**Searching crystals of space group C2/m for a target minimum optical phonon frequency**

The aim was to find, among 11 crystals of space group C2/m, a crystal whose minimum optical phonon frequency equals 76.33 cm⁻¹ to within 2.00 cm⁻¹. Each candidate was calculated in turn using PBEsol in VASP.

The volume per atom of each candidate, as obtained in earlier calculations, appears in the table below.

| candidate | volume per atom (Å³) |
|---|---|
| ScAlO3 | 11.2 |
| Sr2AgAuO4 | 15.4 |
| YSc2In3N6 | 12.5 |
| Sc2GaInN4 | 11.1 |
| Y2Sc2InN5 | 12.7 |
| Sr2BiSbO6 | 14.7 |
| Sc4AlInN6 | 11.0 |
| Ge3PbO8 | 10.5 |
| Si | 20.8 |
| InSb | 26.2 |
| Na5Br2Cl3 | 23.5 |

Earlier data for crystals of space group C2/m suggest that the volume per atom and the minimum optical phonon frequency vary in opposite directions: where the volume per atom is larger, the minimum optical phonon frequency is mostly lower. The choice of candidates followed this pattern.

The first candidate, Sr2AgAuO4, gave a minimum optical phonon frequency of 67.22 cm⁻¹.

To raise the value, a candidate with a smaller volume per atom was selected. Sr2BiSbO6, with 14.7 Å³, gave 70.08 cm⁻¹.

With the result below the target, the search moved to YSc2In3N6, whose volume per atom is smaller at 12.5 Å³, and obtained 123.53 cm⁻¹.

A straight line through the last two results places the target at a volume per atom of about 14.4 Å³. Of the remaining candidates, Y2Sc2InN5 (12.7 Å³) comes closest, and it gave 96.41 cm⁻¹.

On the basis of the results obtained so far and the rule that guided the search, the sought crystal should have a volume per atom between 12.7 Å³ and 14.7 Å³. None of the untried candidates falls within this range. The closest value found was that of Sr2BiSbO6, at 70.08 cm⁻¹.